In this exercise, the pressure is varied until the volume per atom of W2SiC (R-3m) equals 12.60 Å³ within 0.01 Å³. The values are calculated with r2SCAN using the unnamed plane-wave code. Runs may be carried out at 0, 1.5, 3 and 4.5 GPa, and at no other settings.

The calculation at 3 GPa, our starting point, gives 12.46 Å³.

We know from physics that pressure lowers the volume per atom. With the present value too low, the appropriate next setting is 0 GPa, and the calculation there gives 12.60 Å³.

The result therefore meets the target within the tolerance. In total, two runs were needed.